PET-OMat-S calculations in UPET 0.3.1 are used to find the pressure at which the volume per atom of ZrPbSeO2 (P4/mmm) equals 18.37 Å³ to within 0.07 Å³. Runs are available at 0, 2.5, 5 and 7.5 GPa and at no other settings.

A first calculation at 0 GPa returns 19.34 Å³. The value obtained so far is too high. Since pressure lowers the volume per atom, the next run uses 2.5 GPa, which gives 18.84 Å³. Drawing a straight line through the last two points puts the target near 4.8 GPa. We run the closest available setting, 5 GPa, and obtain 18.40 Å³. That is within the tolerance, and the search stops here, after three runs in total.

Each of the runs above appears in the table below, in the order it was made.

```
pressure (GPa)	volume per atom (Å³)
0	19.34
2.5	18.84
5	18.40
```